This search covers 9 crystals of three elements. The goal is a mean nearest-neighbour distance of 1.733 Å within 0.020 Å, and candidates are calculated one after another using GFN1-xTB in tblite.

The table below gives the known mean atomic mass of each candidate.

```
candidate        mean atomic mass (u)
Ge5PbC2 (P3m1)                     74
AlInP2 (I-42d)                     51
AlGa2P3 (Imm2)                     43
Si2Ge9Sn (Cm)                      69
B6P5N (P-62m)                      19
TiVN2 (Pmm2)                       32
In7AsP6 (R3m)                      76
Si5Ge2Pb (R3m)                     62
In7Sb2As5 (R3m)                   102
```

In earlier results for crystals of three elements, candidates with a higher mean atomic mass mostly showed a larger mean nearest-neighbour distance. That trend guides the selection here.

First up is In7AsP6, with a calculated mean nearest-neighbour distance of 2.586 Å.

Since the value is too high, the next choice is B6P5N, whose mean atomic mass of 19 u is lower. It yields 1.734 Å.

This crystal falls within the tolerance of the target, so the search ends with it.